Finding the share of Al replaced by Ga that gives Al4SbAs3 (P-43m) a chosen longitudinal speed of sound

I tried to determine the share of Al replaced by Ga at which Al4SbAs3 (P-43m) reaches a longitudinal speed of sound of 5.44 km/s, allowing a deviation of 0.04 km/s. All runs were done with PBEsol in VASP 6.6.1. I could only run the calculations at 0, 25, 50, 75 and 100 %.

My first run, at 25 %, gave 5.21 km/s. The value was below the target, but with only one run I did not know in which direction to change the setting. I therefore tried 0 % next and got 5.45 km/s. The result is within the tolerance, which ended the search after two runs.